## Search over biaxial strain in the (10-10) plane for a chosen maximum atomic spin moment of LaCrGe3 (P6_3/mmc)

The aim was to find the biaxial strain in the (10-10) plane at which the maximum atomic spin moment of LaCrGe3 (P6_3/mmc) reached 1.229 μB, within 0.010 μB. This was determined by calculations with PBEsol in GPAW. The runs were restricted to the following settings: -3, -1.5, 0, +1.5 and +3 %.

The first run, at 0 %, gave 1.326 μB. The result exceeded the target, but one run alone did not indicate the direction. A second run at +3 % gave 1.454 μB. The result had moved away from the target. A run on the opposite side, at -1.5 %, gave 1.268 μB. From the last two runs, a linear estimate placed the target at roughly -2.4 %. The nearest setting available was -3 %, which gave 1.225 μB. This was within the tolerance, and the search ended.

The runs described above are listed below in the order in which they were made.

```
strain (%)  max. spin moment of an atom (μB)
0                                      1.326
3                                      1.454
-1.5                                   1.268
-3                                     1.225
```